**The density of crystals of space group P-4m2 and the selection of a candidate**

Among 14 crystals of space group P-4m2, one was sought whose density came to 5.640 g/cm³, to within 0.100 g/cm³. The candidates were calculated one by one with LDA, using CP2K. The values of the mean atomic mass, known in advance for each candidate, are collected below.

<table>
<tr><th>candidate</th><th>mean atomic mass (u)</th></tr>
<tr><td>Al2GaInP4</td><td>45.3</td></tr>
<tr><td>SiSn2C</td><td>69.4</td></tr>
<tr><td>AgGaS2</td><td>60.4</td></tr>
<tr><td>AlBN2</td><td>16.5</td></tr>
<tr><td>CsKMgS2</td><td>52.1</td></tr>
<tr><td>GaSbN2</td><td>54.9</td></tr>
<tr><td>SiSn3</td><td>96.1</td></tr>
<tr><td>Zn3CdO4</td><td>46.6</td></tr>
<tr><td>Sc2AlInN4</td><td>36.0</td></tr>
<tr><td>CdSnAs2</td><td>95.2</td></tr>
<tr><td>InAlSb2</td><td>96.3</td></tr>
<tr><td>CuInS2</td><td>60.6</td></tr>
<tr><td>Si3Ge</td><td>39.2</td></tr>
<tr><td>Cd4Te3Se</td><td>113.9</td></tr>
</table>

Among crystals of space group P-4m2, a higher mean atomic mass had mostly gone with a higher density in earlier results. The choice of candidates followed this trend.

The first crystal calculated was CdSnAs2. Its density came out at 5.816 g/cm³.

Since the result was too high, the search moved to SiSn2C, a crystal with a lower mean atomic mass of 69.4 u. Its value was 5.706 g/cm³.

With this, the crystal in question had been found, and the search concluded.